You want to know what biaxial strain in the (0001) plane brings the Fermi velocity of AlCu (R-3m) to 9.1 ×10⁵ m/s, give or take 0.1 ×10⁵ m/s. I find out with PBEsol in VASP. I can run the calculations at -3, -2, -1 and 0 % and at no other settings.

The first result, at −3 %, is 8.4 ×10⁵ m/s. A value below the target came from the very first run, which used an extreme setting. Only the settings on the opposite side are left, and −2 % is tried next, giving 8.8 ×10⁵ m/s. Going by a straight line through the last two points, the target lies at about −1.3 %. So I take −1 %, the nearest setting, which gives 9.1 ×10⁵ m/s. This meets the target 9.1 ×10⁵ m/s within the tolerance, so no further runs are needed.

I put all the runs described so far into the following table, in the order I made them.

```
strain (%)  mean Fermi velocity (×10⁵ m/s)
−3                                     8.4
−2                                     8.8
−1                                     9.1
```